# Screening selenium-doped crystals for a target gap between filled and empty levels

This search looked for a crystal among 10 selenium-doped crystals whose gap between filled and empty levels was 2.7 eV to within 0.1 eV. Each candidate was calculated separately with HISS in the unnamed code. The following values of distance to the site's neighbours, one per candidate, came from earlier calculations.

<table>
<tr><th>candidate</th><th>crystal structure</th><th>defect</th><th>mean distance to neighbours (Å)</th></tr>
<tr><td>Ba2LaRuO6</td><td>P-1</td><td>Se-doped, cell of 40 atoms</td><td>2.39</td></tr>
<tr><td>SiO2</td><td>I-42d</td><td>Se-doped, cell of 24 atoms</td><td>2.22</td></tr>
<tr><td>Cu2ZnSnS4</td><td>I-42m</td><td>Se-doped, cell of 32 atoms</td><td>2.64</td></tr>
<tr><td>MgWO4</td><td>P2/c</td><td>Se-doped, cell of 24 atoms</td><td>2.27</td></tr>
<tr><td>CuScO2</td><td>P6_3/mmc</td><td>Se-doped, cell of 32 atoms</td><td>2.26</td></tr>
<tr><td>TiO2</td><td>P4_2/mnm</td><td>Se-doped, cell of 48 atoms</td><td>2.39</td></tr>
<tr><td>ZnAl2O4</td><td>spinel</td><td>Se-doped, cell of 28 atoms</td><td>2.30</td></tr>
<tr><td>Na3InP2O8</td><td>C2/m</td><td>Se-doped, cell of 42 atoms</td><td>2.16</td></tr>
<tr><td>GeO2</td><td>Pbcn</td><td>Se-doped, cell of 24 atoms</td><td>1.98</td></tr>
<tr><td>Ag2HgGeTe3S</td><td>Cm</td><td>Se-doped, cell of 32 atoms</td><td>2.54</td></tr>
</table>

The choice was guided by earlier results for selenium-doped crystals: in most of them, a larger distance to the site's neighbours came with a smaller gap between filled and empty levels.

1. The first candidate was Se-doped GeO2, with a gap between filled and empty levels of 4.2 eV.
2. To bring the value down toward the target, Se-doped Na3InP2O8 was taken next for its larger distance to the site's neighbours of 2.16 Å. The result was 5.5 eV.
3. Against the rule of thumb, the value for Se-doped Na3InP2O8 lay further from the target, so distance to the site's neighbours was not all that counted. More candidates followed. Being too high, the value called for a crystal with a larger distance to the site's neighbours. Se-doped Ag2HgGeTe3S, at 2.54 Å, was chosen and gave 0.8 eV.
4. Being too low, the value called for a crystal with a smaller distance to the site's neighbours. Se-doped ZnAl2O4, at 2.30 Å, was chosen and gave 4.7 eV.
5. The value was too high. The search moved to a larger distance to the site's neighbours with Se-doped Ba2LaRuO6 (2.39 Å), which gave 2.7 eV.

This crystal was within the tolerance of the target, and the search ended after five runs.